For TaB2 (P6/mmm), the share of Ta replaced by V is sought at which the entropy at 298 K comes to 10.4 J/(K·mol of atoms), with a tolerance of 0.3 J/(K·mol of atoms). Each run uses PBEsol as implemented in VASP. The available runs are restricted to the settings 0, 33.3, 66.7 and 100 %.

The search starts at 0 %, where the result is 15.9 J/(K·mol of atoms). Because the initial run was made at the extreme setting and its value was too high, the search could continue in one direction only. At 33.3 % the value is 14.4 J/(K·mol of atoms). The last step brought the result closer without reaching the target. A further step to 66.7 % gives 12.5 J/(K·mol of atoms). The direction of the last step was correct, but the target was not reached. Continuing to 100 % gives 10.3 J/(K·mol of atoms). The value is within the tolerance of the target, so the search stops here, after four runs in total.